### MoS2 (single layer): finding the biaxial strain in its plane for a given electron affinity

For MoS2 (single layer), which biaxial strain in its plane gives an electron affinity of 4.27 eV, within 0.01 eV? Each run is an LAK calculation in VASP 6.6.1. The crystal structures were relaxed beforehand with a different method, PBEsol. Only the following settings are available: 0, +0.5, +1 and +1.5 %.

Start at 0 %. Result: 4.18 eV. A value that is too low at an end setting leaves one direction open. The search takes that direction. +1 % gives 4.36 eV. By a linear estimate the target lies near +0.50 %. The nearest setting available is +0.5 %. Result: 4.27 eV. The result is close enough to the target 4.27 eV. No further run is needed.